Which of the crystals of space group Pnma has the wanted volume per atom

Which of the 12 crystals of space group Pnma has a volume per atom of 8.480 Å³, within 0.900 Å³? We calculate the volume per atom of one candidate after another with r2SCAN in VASP.

For each candidate, the mean atomic mass is known in advance, as the following table shows.

| candidate | mean atomic mass (u) |
|---|---|
| TaCuS3 | 68 |
| Ni4B3 | 38 |
| CsGeI3 | 117 |
| TiNiSi | 45 |
| Co2B | 43 |
| HfPtSi | 134 |
| InCdBr3 | 93 |
| Sc2Se3 | 65 |
| ZrSi | 60 |
| PdGe | 90 |
| TaVO5 | 45 |
| CuPSe | 58 |

To decide which candidate to try, we rely on earlier results for crystals of space group Pnma, in which those with a higher mean atomic mass mostly also have a larger volume per atom. The first candidate is InCdBr3, whose volume per atom comes out at 30.935 Å³. That is too high, so the next candidate should have a lower mean atomic mass: Ni4B3, with 38 u, which gives 8.211 Å³. The search is thus finished after two runs, since this crystal is the one we set out to find.